Screening crystals that contain phosphorus for a target volume per atom

We screen 11 crystals that contain phosphorus for a volume per atom of 20.97 Å³, within 0.40 Å³, calculating one candidate after another with MACE-MPA-0 in MACE 0.3.16. For all candidates, the mean atomic mass is known beforehand:

```
candidate,structure,mean atomic mass (u)
Mn2Cd2AsP,P4mm,73
AlB4PN4,R3m,16
LiMgP,Pnma,21
Al2Ga2PN3,Amm2,33
Al2InP3,Pmm2,44
Al2GaP3,I-4m2,36
Ga2PN,P3m1,46
Rb2Ti2Cu2PN3,Fmm2,47
Al4PN3,P-43m,23
Sr2Pd4SbAs2P,P4mm,90
LuYBiP,R3m,126
```

The choice is guided by earlier results for crystals that contain phosphorus: where the mean atomic mass is higher, the volume per atom is mostly larger as well.

The search begins with Rb2Ti2Cu2PN3, at 18.93 Å³. Since the value falls short of the target, Mn2Cd2AsP follows, with a higher mean atomic mass (73 u) and a result of 16.92 Å³. The rule of thumb fails for Mn2Cd2AsP, whose result moved away from the target. So the mean atomic mass alone does not determine the outcome. The search continues. To raise the result, Sr2Pd4SbAs2P is chosen for its higher mean atomic mass of 90 u. It gives 20.69 Å³. With the target of 20.97 Å³ met within tolerance, this crystal ends the search. In total, three runs were made.